The search covers 14 crystals that contain lead, with a target net spin moment per atom of 0.35 μB and a tolerance of 0.06 μB. Calculations are made with LDA in FLEUR, one candidate at a time. Prior to these calculations, the structures had been relaxed with PBEsol. The density of states near the Fermi level of each candidate is known from earlier calculations and is listed below.

```
candidate	structure	DOS within 0.2 eV of the Fermi level (states/eV per atom)
GdRu2Pb2	I4/mmm	1.0
Co3Pb2S2	R-3m	0.9
Fe2RuPb	Heusler	1.3
TiRuPb2O6	I4/m	0.6
MnCo2Pb	Heusler	0.4
MnCo3Si3Pb	R3	0.7
Fe2SnPbO6	Fm-3m	0.4
TaFePb2O6	P4/mmm	0.3
MnPb	CsCl type	1.4
HfRuPb2O6	I4/m	0.4
MnCoPb	half-Heusler	1.0
ErZnPb	half-Heusler	5.4
MnCo3Sn3Pb	R3	0.9
FePb	P6/mmm	1.0
```

In choosing among the candidates, use is made of the observation that, for crystals that contain lead, a higher density of states near the Fermi level mostly goes with a larger net spin moment per atom.

1. First, FePb is calculated. Its net spin moment per atom is 1.01 μB.
2. Since the value is too high, TaFePb2O6 is calculated next for its lower density of states near the Fermi level of 0.3 states/eV per atom. The result is 0.32 μB.

The search among the crystals ends here, since this one fulfils the condition.